Control of band gap in InAlN2 (I-42d) by biaxial strain in the (001) plane

We seek the biaxial strain in the (001) plane for which the calculated band gap of InAlN2 (I-42d) equals 1.344 eV within 0.010 eV. All runs use MS2 in GPAW. Before these calculations, the structures had been relaxed with a different method, PBEsol. The setting can take only the values 0, +1.2, +2.4 and +3.6 %, and each run uses one of these.

Starting at +1.2 %, the calculation gives 1.435 eV.

With the value above the target and no trend yet known, the next run is at +2.4 %. It yields 1.347 eV. The result lies within the tolerance of the target value, and the search stops after two runs.